## Thickness of a film with (11-20) faces as a control parameter for the mean nearest-neighbour distance of NbMo2CN2 (P3m1)

For NbMo2CN2 (P3m1), we look for the thickness of a film with (11-20) faces that gives a mean nearest-neighbour distance of 2.054 Å, accepting a deviation of 0.001 Å. The runs are done with UPET at the PET-OMAD-S level. Each run must use one of the settings 4.4, 5.8, 7.3 and 8.8 Å. Other settings are not available.

We begin with 8.8 Å, which yields 2.087 Å.

The first run used a setting at one end of the available range, and its result came out too high. Only settings on one side are left to try, so the next run uses 5.8 Å. It gives 2.057 Å.

The last change helped but did not go far enough. Going on to 4.4 Å gives 2.054 Å.

The target is reached within the tolerance after three runs, and the search is complete.